I look among 12 crystals that contain lead for one with a longitudinal speed of sound of 4.392 km/s, to within 0.070 km/s. Each candidate is calculated in turn with r2SCAN in VASP.

From earlier calculations I already have the mean nearest-neighbour distance of each candidate:

```json
[
  {"candidate": "Pb4TeSe3 (Pm-3m)", "mean nearest-neighbour distance (Å)": 3.140},
  {"candidate": "PbO2 (Pbcn)", "mean nearest-neighbour distance (Å)": 2.140},
  {"candidate": "Sn3PbS4 (Pm-3m)", "mean nearest-neighbour distance (Å)": 2.927},
  {"candidate": "Pb2TeS (P4/mmm)", "mean nearest-neighbour distance (Å)": 3.144},
  {"candidate": "Mg2Pb (antifluorite)", "mean nearest-neighbour distance (Å)": 2.955},
  {"candidate": "HgPb2TeS2 (P3m1)", "mean nearest-neighbour distance (Å)": 2.748},
  {"candidate": "ThPb3 (Cu3Au type)", "mean nearest-neighbour distance (Å)": 3.463},
  {"candidate": "SrPb3S4 (Pm-3m)", "mean nearest-neighbour distance (Å)": 2.995},
  {"candidate": "NbPbAsO6 (P312)", "mean nearest-neighbour distance (Å)": 1.943},
  {"candidate": "IrPb (NiAs type)", "mean nearest-neighbour distance (Å)": 2.782},
  {"candidate": "Sn3PbSeS3 (P4/mmm)", "mean nearest-neighbour distance (Å)": 2.952},
  {"candidate": "SnPb2S3 (P-3m1)", "mean nearest-neighbour distance (Å)": 2.950}
]
```

Among crystals that contain lead, a larger mean nearest-neighbour distance has mostly gone with a lower longitudinal speed of sound in earlier results, so I let the mean nearest-neighbour distance guide my choice.

I begin with NbPbAsO6 and get 5.260 km/s. The result is too high. Next is HgPb2TeS2, with a mean nearest-neighbour distance of 2.748 Å, which is larger. It gives 2.293 km/s. The linear estimate from the last two results is a mean nearest-neighbour distance of roughly 2.179 Å. The closest remaining candidate is PbO2, at 2.140 Å. Result: 4.382 km/s. This crystal meets the target of 4.392 km/s, and the search is over.